## Biaxial strain in the (001) plane needed for a given mean nearest-neighbour distance in RbAuO2 (Cmcm)

Which biaxial strain in the (001) plane gives RbAuO2 (Cmcm) a mean nearest-neighbour distance of 2.208 Å, within 0.001 Å? Runs with PBEsol in Quantum ESPRESSO 7.5 settle it. The available settings are 0, +0.8, +1.6 and +2.4 %, and no others can be run.

At +2.4 % the result is 2.219 Å. So far the result is too high. Because stretching a crystal usually moves its atoms apart, the search moves to +1.6 %, which gives 2.213 Å. By a straight line through the last two points, the target lies at about +0.93 %. +0.8 % is the nearest setting and gives 2.207 Å. This is within the tolerance of the target, so the search ends.